**Searching among crystals that contain tin for a target band gap**

The aim is to find which of 10 crystals that contain tin has a band gap of 0.8 eV, within 0.1 eV. The band gap is calculated for one candidate at a time with PBE in CP2K 2026.2.

Earlier calculations give the following values of volume per atom for the candidates.

```json
[
  {"candidate": "LiTlSnSb2 (P-4m2)", "volume per atom (Å³)": 36.27},
  {"candidate": "MoSnO5 (Pm)", "volume per atom (Å³)": 13.99},
  {"candidate": "Si3Sn2Pb3 (P3m1)", "volume per atom (Å³)": 32.51},
  {"candidate": "LaPdRuSn2 (I-4m2)", "volume per atom (Å³)": 23.30},
  {"candidate": "Si11Sn (C2)", "volume per atom (Å³)": 21.48},
  {"candidate": "MgTiGeSnO6 (R3)", "volume per atom (Å³)": 12.21},
  {"candidate": "Sr6SnPbO2 (Fm-3m)", "volume per atom (Å³)": 28.61},
  {"candidate": "HfTi2SnO8 (P2)", "volume per atom (Å³)": 13.06},
  {"candidate": "SiGe4SnN8 (Pm)", "volume per atom (Å³)": 13.18},
  {"candidate": "SnPb3Te4 (Pm-3m)", "volume per atom (Å³)": 35.07}
]
```

Earlier results for crystals that contain tin show that those with a larger volume per atom mostly have a smaller band gap. This was used to guide the choice of the next candidate. For the first candidate, SiGe4SnN8, the result is 1.6 eV. This is too high, so a crystal with a larger volume per atom is next: Si11Sn, whose volume per atom is 21.48 Å³. It gives 0.6 eV. The result is below the target, so we choose a crystal with a smaller volume per atom, namely MoSnO5 (13.99 Å³). It gives 0.8 eV. The search stopped here, since this crystal gives the required value within the tolerance.